Finding the biaxial strain in the (001) plane at which SiO2 (Pna2_1) reaches a target band gap

The task is to find the biaxial strain in the (001) plane at which SiO2 (Pna2_1) has a band gap of 7.21 eV, to within 0.02 eV. Calculations with HSE06@PBE, performed in GPAW, provide the answer. All structures were first relaxed with PBE, and the calculations were then performed on them. Calculations can be carried out only at the following settings: -3, -1.5, 0, +1.5 and +3 %.

At −1.5 %, the calculation yields 7.50 eV. This lies above the target. A second run at +1.5 % is needed to establish the direction, and it gives 7.33 eV. From the last two runs, a linear estimate gives about +3.6 %. The next run is made at +3 %, the setting closest to it, with the result 7.21 eV. This agrees with the target of 7.21 eV within the tolerance, which concludes the search after three runs.